The task is to find, among 11 crystals of three elements, one with a Debye temperature of 356.0 K within 10.0 K. Candidates are calculated one by one with SOGGA in VASP. The table gives the mean nearest-neighbour distance of the candidates, known from earlier calculations.

| candidate | structure | mean nearest-neighbour distance (Å) |
|---|---|---|
| Ga6As5N | P31m | 2.2303 |
| CaCuBi | half-Heusler | 2.8396 |
| AgSi2P3 | Cm | 2.2540 |
| Mg3BeSe4 | P-43m | 2.3736 |
| LaLuO3 | P-6m2 | 2.2848 |
| YAl3O6 | R3 | 1.9039 |
| Lu4SeS3 | Pm-3m | 2.6799 |
| AgInTe2 | I-42d | 2.7487 |
| Hg2SeS | Cm | 2.5678 |
| CuSi2P3 | Imm2 | 2.2222 |
| CaCuBi | P6_3mc | 2.8144 |

Among crystals of three elements, a larger mean nearest-neighbour distance has mostly gone with a lower Debye temperature in earlier results, and the search uses this as a guide.

The search starts with Hg2SeS, which gives 150.6 K. Too low, so the search moves to a smaller mean nearest-neighbour distance. The choice is CuSi2P3, with 2.2222 Å, which gives 513.2 K. Drawing a straight line through the last two results gives a mean nearest-neighbour distance of about 2.3720 Å. Mg3BeSe4, with 2.3736 Å, lies nearest and yields 273.2 K. A straight line through the last two results puts the target at a mean nearest-neighbour distance of about 2.3214 Å. Of the crystals left, LaLuO3 comes nearest (2.2848 Å) and gives 315.1 K. A straight line through the two latest results gives about 2.1981 Å for the mean nearest-neighbour distance. The nearest candidate left, Ga6As5N at 2.2303 Å, gives 349.5 K. Its result meets the target of 356.0 K within the tolerance, and the search among the crystals ends.